The question considered here is the share of Ca replaced by Cd at which CaF2 (fluorite) attains a lattice parameter a of 5.4188 Å, with a tolerance of 0.0030 Å. Calculations with vdW-DF-cx, carried out in SIESTA 5.4.2, are used to answer it. Calculations are available only at 0, 25, 50, 75 and 100 %.

Initially, a run is made at 75 %. It returns 5.3985 Å.
The value is lower than the target. To establish which way to proceed, a second calculation is performed at 25 %, which yields 5.4325 Å.
A straight line through the two most recent results suggests the target near 45 %. The closest available setting is at 50 %, and there the value is 5.4174 Å.
This satisfies the tolerance. The search therefore ends, having required three runs in total.